### Search over pressure for a given density of TaNb2V2N5 (R3m)

For TaNb2V2N5 (R3m), the density depends on the pressure. Runs with PBE in VASP 6.6.1 find the pressure that gives 9.11 g/cm³, within 0.01 g/cm³. The available settings are 0, 2, 4, 6 and 8 GPa. No other setting can be run.

At 4 GPa, the first run gives 9.05 g/cm³. The value is too low. We know that pressure raises the density. So we move to 8 GPa. The result is 9.16 g/cm³. From the last two runs, a straight line puts the target at about 6.2 GPa. At 6 GPa, the closest setting, the run gives 9.11 g/cm³. This matches 9.11 g/cm³ within the tolerance. The search stops after three runs.

Each run described above appears in the table, in the order in which it was made.

| pressure (GPa) | density (g/cm³) |
|---|---|
| 4 | 9.05 |
| 8 | 9.16 |
| 6 | 9.11 |